The study seeks the strain along [010] under uniaxial stress at which HfTi2CrN4 (Cmmm) has a volume per atom of 9.946 Å³, within 0.006 Å³. We run PET-OMat-S in UPET to find it. Runs are available at -1, -0.5, 0, +0.5 and +1 % and at no other setting.

The search begins at +1 %, which gives 9.977 Å³. With the value too high, the study turns to the side that the physics favours, because stretching a crystal usually gives it more volume. It runs 0 % and obtains 9.920 Å³. The last two runs define a straight line that hits the target at about +0.46 %. We calculate at the nearest available setting, +0.5 %, which gives 9.948 Å³. The result lies within the tolerance, which ends the search after three runs.